Among 10 films that contain nickel, I look for a density of states near the Fermi level of 1.2 states/eV per atom within 0.1 states/eV per atom. Each candidate is calculated in turn with PBEsol in Quantum ESPRESSO.

Earlier calculations give the mean nearest-neighbour distance for each candidate, as summarised below.

\begin{tabular}{lrrr}
\hline
candidate & crystal structure & film & mean nearest-neighbour distance (Å) \\
\hline
Co3Ni2(001) & C2/m & 3.9 Å & 2.339 \\
Al2NiCuPt(11-20) & P3m1 & 8.1 Å & 2.429 \\
Ni3AuPd(100) & – & 7 Å, Au at the surface & 2.490 \\
NiPtSiGe(100) & Pmn2\_1 & 5.3 Å & 2.319 \\
NiSi(010) & Pmmn & 8.1 Å & 2.298 \\
Mn2ZnNi(110) & P4/mmm & 6.1 Å & 2.463 \\
Ni3Sn4(110) & C2/m & 7.6 Å & 2.519 \\
CdNiSn2(10-10) & P-3m1 & 7.3 Å & 2.571 \\
CoNiSiGe(010) & Pmc2\_1 & 11.6 Å & 2.262 \\
La3Ni2B2N3(100) & I4/mmm & 5.6 Å & 1.941 \\
\hline
\end{tabular}

I guide the selection by a trend seen in earlier results for films that contain nickel: a larger mean nearest-neighbour distance mostly comes with a higher density of states near the Fermi level. The first candidate is Ni3AuPd(100), for which I obtain 1.7 states/eV per atom. Too high. A crystal with a smaller mean nearest-neighbour distance comes next, namely NiSi(010) at 2.298 Å, which gives 0.3 states/eV per atom. The last two results, joined by a straight line, place the target at a mean nearest-neighbour distance of roughly 2.421 Å. I take Al2NiCuPt(11-20), whose mean nearest-neighbour distance of 2.429 Å is closest, and obtain 0.5 states/eV per atom. The result falls short of the target. I therefore choose Mn2ZnNi(110), whose mean nearest-neighbour distance is larger at 2.463 Å, and obtain 0.6 states/eV per atom. I conclude the search after four runs without finding the wanted crystal. The search rule, together with the computed values, places the required mean nearest-neighbour distance between 2.463 Å and 2.490 Å, and none of the candidates not yet tried lies there. Of all results, the value for Ni3AuPd(100), 1.7 states/eV per atom, came closest.